Finding a crystal with the right band gap among crystals that contain silver

Here we search 8 crystals that contain silver for one with a band gap of 1.0 eV, with a tolerance of 0.1 eV. Each step is a PW91 calculation in FLEUR MaX-R8.1 for a single candidate. The geometry of each crystal comes from an earlier relaxation with PBEsol, a separate method.

Here is the mean atomic mass of each candidate, known before the search begins.

| candidate | structure | mean atomic mass (u) |
|---|---|---|
| NaAg3Cl4 | Pm-3m | 61 |
| Li2AgCl3 | Immm | 38 |
| NiCuAgSn | Pmm2 | 87 |
| NaIn2AgS4 | C2/m | 61 |
| Ag5AuSn2 | Amm2 | 122 |
| AgPbAs | P4_2/mmc | 130 |
| GaInAg2O4 | P2/m | 58 |
| Ag2F | CdI2 type | 78 |

A useful pattern from earlier results: among crystals that contain silver, a higher mean atomic mass mostly comes with a smaller band gap. We will use this as a guide.

1. The first candidate is AgPbAs, and its band gap comes out as 0.0 eV.
2. Too low. The next candidate should have a lower mean atomic mass, so we take Ag2F, at 78 u, and get 0.0 eV.
3. Since the value falls short, we look for a lower mean atomic mass. Li2AgCl3 has 38 u, and its result is 2.6 eV.
4. The result is above the target. Following the rule of thumb, we move to a higher mean atomic mass and choose NaAg3Cl4 (61 u), which gives 1.1 eV.

This crystal matches the target closely enough, and the search is complete.